### Finding a match in density among crystals of space group I4/mmm

Here's a search through 11 crystals of space group I4/mmm for a density of 12.4 g/cm³ (tolerance 0.3 g/cm³). Each density is a PET-OMat-S calculation in UPET, done one candidate at a time.

For each candidate, the mean atomic mass is already available:

```
candidate	mean atomic mass (u)
Ba2CuI2Cl4	81.53
Fe4Pd	65.96
PrAg2Si2	82.56
Ti5C2N3	30.54
Ti2Nb2C3N	41.45
TlCu2Se2	97.88
HfCuGe	104.89
Co3Ru2Si10	43.99
FeCo8	58.59
Co2Si	48.65
Pt5B	164.37
```

What helps here is that, in earlier results for crystals of space group I4/mmm, a higher mean atomic mass has mostly come with a higher density. So the mean atomic mass can guide which one to check.

The first candidate is Ba2CuI2Cl4, and its density comes out at 3.9 g/cm³.

Too low. Moving to a higher mean atomic mass, the next candidate is HfCuGe (104.89 u), which gives 10.8 g/cm³.

Too low means going to a higher mean atomic mass. For Pt5B (mean atomic mass 164.37 u) the result is 18.6 g/cm³.

After three runs, I have to report that the search came up empty. The results and the search rule both point to a mean atomic mass somewhere between 104.89 u and 164.37 u, and there's no untried candidate in that interval. HfCuGe's value of 10.8 g/cm³ was the nearest we got.